### Selecting a crystal with a prescribed bulk modulus from crystals that contain copper

The search covers 12 crystals that contain copper and seeks a bulk modulus of 43 GPa, within 5 GPa. The bulk modulus of each candidate is calculated separately with PET-MAD-S 1.6 in UPET 0.3.1.

Earlier calculations provide the volume per atom for all candidates. These values are collected below.

| candidate | volume per atom (Å³) |
|---|---|
| ZrZnCu2Se3S (P1) | 22.164 |
| ZrCu2WO6 (R-3) | 11.202 |
| InCuAg5Sn (Pm) | 17.834 |
| AlCuAgPd (F-43m) | 14.267 |
| CuAgSnSe3 (Cm) | 25.496 |
| In2CuAg (Pmm2) | 19.075 |
| LiCuHBr (R3m) | 16.656 |
| ScZr2HfCu4Si8 (I4mm) | 15.383 |
| Cu4BiP3S4 (Pm) | 19.019 |
| LiAl2Cu (P-3m1) | 18.767 |
| CuI (zinc blende) | 27.152 |
| TiCuAgRu (I-4m2) | 14.399 |

Within crystals that contain copper, earlier results link a larger volume per atom to a smaller value of bulk modulus in most cases. The candidates are chosen accordingly.

1. The search starts with ZrZnCu2Se3S, whose bulk modulus comes out as 67 GPa.
2. Too high a value calls for a larger volume per atom, so CuAgSnSe3 (25.496 Å³) follows. It gives 53 GPa.
3. Because the result is too high, CuI is calculated next. Its volume per atom of 27.152 Å³ is larger, and it yields 46 GPa.

This crystal matches the target 43 GPa, so the search stops here after three runs.